# Which share of Si replaced by Hf gives Si3Ge3N8 (C2) the wanted formation energy

The task is to find the share of Si replaced by Hf that gives Si3Ge3N8 (C2) a formation energy of -0.925 eV/atom within 0.009 eV/atom. Each run is an LDA calculation in GPAW. Only 0, 33.3, 66.7 and 100 % are available as settings for the runs.

At 0 %, the first calculation gives -0.806 eV/atom. The opening run was at the limit of the settings and gave too high a value. All other settings are therefore on the same side, and 33.3 % came next. It returned -0.828 eV/atom. The last step went the right way but not far enough, so the next run is at 66.7 %, further along. It gives -0.920 eV/atom. This is close enough to -0.925 eV/atom, and the search ends after three runs.